At which biaxial strain in the (0001) plane does the mean nearest-neighbour distance of AlGa2As3 (P3m1) reach 2.475 Å, within 0.001 Å? PBEsol calculations in GPAW answer this. The accessible settings are limited to -1.2, 0, +1.2 and +2.4 %.

At 0 %, the first run yields 2.460 Å.

So far the result is too low. Because stretching a crystal usually moves its atoms apart, the search moves to +1.2 %. The result there is 2.475 Å.

This matches the target within the tolerance. The search ends here, after two runs.